The task is to find the thickness of a film with (11-20) faces that brings the surface energy of LiIr (WC type) to 2.176 J/m², within 0.010 J/m². Calculations with SevenNet-l3i5 in SevenNet 0.13.0 answer it. We restrict the search to 4, 5.3, 6.6 and 7.9 Å, since the setup allows runs at these settings only.

Our first run uses 5.3 Å and returns 2.131 J/m². We are below the target, but one result cannot show the direction. A second run at 7.9 Å gives 1.950 J/m². The last step goes the wrong way, so we turn to 4 Å, on the other side. It gives 2.181 J/m². That meets the tolerance, and the search for 2.176 J/m² ends here.